**The pressure at which MgTe (wurtzite) attains a chosen band gap**

Here the question is at which pressure the band gap of MgTe (wurtzite) comes to 2.55 eV (within 0.03 eV). Calculations with PBE in the unnamed plane-wave code provide the answer. Runs are available at 0, 1.5, 3 and 6 GPa and at no other settings.

At 0 GPa, the starting point, the result is 2.37 eV.
Because the first run was already at a limit of the range and came out too low, the remaining choices all fall on one side. 1.5 GPa was next in line and produced 2.55 eV.
This meets the target of 2.55 eV within the tolerance, which concludes the search.